### Finding a wanted elastic constant C12 among crystals of space group R3m

In this section I look among 11 crystals of space group R3m for one whose elastic constant C12 is 130.7 GPa, to within 4.0 GPa. Each candidate was calculated in turn with MACE-MPA-0, using MACE 0.3.16. From earlier calculations, the volume per atom of each candidate is already known. I list these values in the following table.

```
candidate,volume per atom (Å³)
Ga4InP5,22.0
In5As2P2N,25.4
CsScPBr,30.9
CdCoO2,14.4
Fe2Co2Pd,12.6
Be4CdTeS4,18.3
AlCu2Ag2,15.2
AlIn4N5,15.0
MgHgS2,25.1
Ti2Pt2SiGe,17.5
AlGa4As5,23.6
```

Earlier results for crystals of space group R3m show that those with a larger volume per atom mostly have a lower elastic constant C12. I use this to guide the choice of the next candidate.

For AlIn4N5, the first candidate, I obtain 84.6 GPa. As the value is too low, I went on to Fe2Co2Pd, whose volume per atom of 12.6 Å³ is smaller. The calculation gives 133.9 GPa. I stop here, since this crystal meets the target of 130.7 GPa.